Finding the biaxial strain in the (001) plane that gives NiS (rock salt) a wanted strain normal to the plane

We want to find the biaxial strain in the (001) plane at which NiS (rock salt) attains a strain normal to the plane of -0.277 %, to within 0.050 %. This is done with a series of calculations using revPBE in SIESTA. In answering it, we can draw only on calculations at -1, -0.5, +0.5 and +1 %, the settings at which runs are possible.

The first run, at +1 %, gives -0.522 %. The result up to this point is too low. It is known that a crystal that is stretched in a plane usually gets thinner across it, so the setting has to be shifted accordingly, and with -0.5 % the calculation gives 0.288 %. The linear estimate based on the two most recent runs is about +0.55 %. Since +0.5 % is the nearest setting available, we calculate there and find -0.287 %. This lies within the tolerance of the target, so the search ends here.

All of the calculations mentioned above appear in the table below, listed in the order in which they were run.

| strain (%) | normal strain (%) |
|---|---|
| 1 | -0.522 |
| -0.5 | 0.288 |
| 0.5 | -0.287 |